### The lattice parameter a of AlAs (zinc blende) as a function of share of As replaced by Sb: locating the target

We want the share of As replaced by Sb at which the lattice parameter a of AlAs (zinc blende) comes to 5.864 Å, give or take 0.020 Å, and we are finding it with PBE in GPAW 26.7.0. For now, the set of settings we can run is limited to 0, 25, 50, 75 and 100 %.

The first run, at 0 %, gives 5.736 Å. A value that is too low from the very end of the range narrows things down to one side. Our next run therefore used 50 %, and it returned 5.978 Å.

Drawing a straight line through the last two results puts the target near 26 %. We ran the closest available setting, 25 %, and got 5.858 Å. With that inside the tolerance, we can stop. The search used three runs altogether.